The task is to find the biaxial strain in the (111) plane that brings the strain normal to the plane of HfOs (CsCl type) to 0.95 %, within 0.20 %, using PBE in VASP 6.6.1. Our options for the calculation are -2, -1, +1 and +2 %. Any answer has to be one of these.

Starting with +1 %, the result is -0.82 %. Here is the reasoning. The value is too low, and a crystal that is stretched in a plane usually gets thinner across it. Following that, we pick -2 % and get 1.87 %.

A straight line through the last two runs hits the target at about -1.0 %. The nearest available setting is -1 %, and there we get 0.90 %. Close enough to 0.95 %, and the search ends after three runs.